This search targets a minimum direct gap of 0.82 eV (within 0.01 eV) for Sb2Te2Se (single layer), varying the biaxial strain in its plane. All runs use LDA in VASP. Runs can be performed at -3, -1.5, 0, +1.5 and +3 %, but not at any intermediate setting.

Our first run is at -1.5 % and gives 0.85 eV. The value is above the target. A second run at 0 % is needed to find the direction, and gives 0.82 eV. This is within the tolerance, so the search ends here after two runs.